**The biaxial strain in the plane normal to [001] needed for a target shortest interatomic distance in Ir (fcc)**

For Ir (fcc) we search for the biaxial strain in the plane normal to [001] that gives a shortest interatomic distance of 2.677 Å within 0.004 Å. Each run is a PBEsol calculation in the unnamed code. The setup allows runs at -3.74, -1.13, -0.74, 0 and +0.54 % and at nothing in between.

We start at 0 % and get 2.709 Å. Our last value was too high, and since stretching a crystal usually moves its atoms apart, we know where to look next. The run at -1.13 % gives 2.678 Å. This is within the tolerance, and the search is complete after two runs.